Biaxial strain in the (010) plane required for a target strain normal to the plane in Hf2GeSnO8 (Cmmm)

This search looks for the biaxial strain in the (010) plane that gives Hf2GeSnO8 (Cmmm) a strain normal to the plane of 0.450 %, with a tolerance of 0.040 %. All runs use r2SCAN in VASP. Runs are available only at -1.5, -0.75, +0.75 and +1.5 %.

A first calculation at +0.75 % yields -0.186 %.

It is known that a crystal that is stretched in a plane usually gets thinner across it. The value so far being too low, -0.75 % was chosen next and gave 0.213 %.

By a straight line through the two latest values, the target lies at about -1.64 %. At -1.5 %, the nearest setting, the result is 0.426 %.

This is within the tolerance. The search ends after three runs.